At which biaxial strain in the (010) plane does the band gap of Ga2AsP (Cm) come to 1.55 eV, within 0.02 eV? I answered this with calculations using G0W0@r2SCAN in VASP. All calculations used structures that had previously been relaxed with r2SCAN. Only 0, +1, +2 and +3 % can be used as settings.

I started at 0 %, which gives 2.00 eV.

First run: an extreme setting, and the value is too high. There is nothing further out in that direction, so the search moves the other way. +2 % gives 1.75 eV.

A linear estimate from the last two points gives about +3.6 %, so I chose the nearest available setting, +3 %. This yields 1.54 eV.

That is close enough to the target of 1.55 eV, and no further runs were needed.